What we want is the strain along [001] under uniaxial stress at which MgZnW2O8 (P2) has a density of 7.46 g/cm³, give or take 0.01 g/cm³. To find it, we run PBEsol calculations in VASP. Before guessing, remember that the setting can only be -2.4, -1.2, 0, +1.2 and +2.4 %, because those are the runs we are able to do.

We start at 0 % and get 7.39 g/cm³. With the value too low, and given that stretching a crystal usually lowers its density, the next setting to try is −2.4 %. It gives 7.45 g/cm³. Close enough to 7.46 g/cm³, and the search ends after two runs.